Calculations with PBEsol in the unnamed code are used to find the uniaxial strain along z at which CuAu (P4/mmm) has a volume per atom of 14.05 Å³, within 0.03 Å³. Only the settings -3, -2, -1.5, -1, -0.5, 0, +0.5, +1, +1.5, +2, +2.5 and +3 % are supported for runs.

The initial run is made at -1.5 % and gives 14.00 Å³.

The result is too low, and because stretching a crystal usually gives it more volume, the search moves to +0.5 %. This run gives 14.29 Å³.

A straight line through the last two runs reaches the target at about -1.16 %. The nearest available setting is -1 %, which gives 14.07 Å³.

This value is close enough to the target, and the search stops here.

All runs from the steps above are collected in the following table in chronological order.

| strain (%) | volume per atom (Å³) |
|---|---|
| -1.5 | 14.00 |
| 0.5 | 14.29 |
| -1 | 14.07 |